The question in this section is which of 13 crystals that contain tin has a maximum zone-centre phonon frequency without LO shift of 154.77 cm⁻¹, to within 10.00 cm⁻¹. The maximum zone-centre phonon frequency without LO shift was calculated one candidate at a time with HSE06 in the unnamed code.

The following table lists the known mean atomic mass of each candidate.

| candidate | mean atomic mass (u) |
|---|---|
| AuPd2Sn (P4/mmm) | 132.1 |
| MgSn2Bi2 (R-3m) | 135.9 |
| SnPb3O4 (I4mm) | 100.5 |
| MgSn2Sb2 (R-3m) | 101.0 |
| TiSn (NiAs type) | 83.3 |
| CoSnO3 (R-3) | 45.1 |
| MgSn2P2 (R-3m) | 64.7 |
| Cu3Sn (Pmmn) | 77.3 |
| MgSn2As2 (R-3m) | 82.3 |
| InAuSn (I4/mmm) | 143.5 |
| FeSn (P6/mmm) | 87.3 |
| NiCuPd4Sn2 (Pmmm) | 98.2 |
| NiAuSnSb (P3m1) | 124.0 |

For crystals that contain tin, earlier results suggest that a higher mean atomic mass usually goes with a lower maximum zone-centre phonon frequency without LO shift. This trend helped to decide which candidate to try next.

The search started with CoSnO3, giving a maximum zone-centre phonon frequency without LO shift of 643.49 cm⁻¹.

As this is too high, a crystal with a higher mean atomic mass was needed, and InAuSn, at 143.5 u, gives 150.73 cm⁻¹.

As this falls within the tolerance, this crystal is the one sought, and no further crystals were examined.